## Adjusting biaxial strain in the (001) plane to reach a target minimum direct gap in GaInSb2 (P-4m2)

The aim is to find the biaxial strain in the (001) plane at which the minimum direct gap of GaInSb2 (P-4m2) reaches 0.689 eV, within 0.006 eV, using HSE06 calculations in VASP. The crystal structures used here had been relaxed beforehand with LDA. For now, the runs are limited to the settings -1, -0.5, 0, +0.5 and +1 %.

The first run, at 0 %, gives 0.710 eV. That is too high, and one run does not show which way to go, so a second run follows at −0.5 %. It gives 0.729 eV. A straight line through the last two runs reaches the target at about +0.55 %. The nearest available setting is +0.5 %, which gives 0.689 eV. The search is complete after three runs, since the value meets the tolerance.

Listed here, in the order they were made, are all the runs covered in this report.

| strain (%) | minimum direct gap (eV) |
|---|---|
| 0 | 0.710 |
| −0.5 | 0.729 |
| 0.5 | 0.689 |